This page tracks a search for the biaxial strain in the (0001) plane that brings the density of TaVN2 (P-6) to 10.453 g/cm³ within 0.030 g/cm³, with each run done in VASP 6.6.1 at the PBE level. The settings open to us are -2, -1, 0, +1 and +2 %, and no runs are possible in between.

Starting from 0 %, the result is 10.151 g/cm³. Our current value is too low. Physics points the way here: stretching a crystal usually lowers its density. Following that, we moved to -2 % and obtained 10.466 g/cm³. This meets the tolerance, and the search is finished. Interpolated between the runs, the setting for exactly 10.453 g/cm³ comes out at about -1.92 %.